Controlling the transverse strain of Cu2O (Pn-3m) through the strain along [111] under uniaxial stress

We searched for the strain along [111] under uniaxial stress that brought the transverse strain of Cu2O (Pn-3m) to -1.508 %, within 0.100 %, using PBEsol calculations performed with the unnamed plane-wave code. The grid of settings comprised -3, -1.5, +1.5 and +3 % only.

The first run, at -3 %, gave 1.400 %.

The result was too high. It is known that a crystal that is stretched in one direction usually shrinks across it. The search therefore moved to +1.5 %, and this run gave -0.738 %.

The straight line through the previous two runs crossed the target at about +3.1 %. At +3 %, the setting nearest to this, the value was -1.502 %.

This agreed with the target of -1.508 % within the tolerance, and no more runs were needed after three runs.

For reference, the runs were collected in the table below, arranged in the sequence in which they were made.

```
strain (%)  transverse strain (%)
-3                          1.400
1.5                        -0.738
3                          -1.502
```